# SnSe2 (I-42d): strain along [110] under uniaxial stress required for a given density

The question was at which strain along [110] under uniaxial stress the density of SnSe2 (I-42d) would be 4.53 g/cm³, with a tolerance of 0.01 g/cm³. It was answered by runs with PET-OMat-S in UPET. Only the settings -4.5, -3, -1.5 and 0 % were open to calculation.

A first calculation at -1.5 % yielded 4.48 g/cm³. It was known that stretching a crystal usually lowers its density. As the value was too low, -4.5 % was chosen next, and it gave 4.58 g/cm³. A linear estimate from the last two runs gave about -3.0 %, and the calculation was therefore made at -3 %, the nearest setting, yielding 4.53 g/cm³. This met the tolerance, and the search stopped after three runs.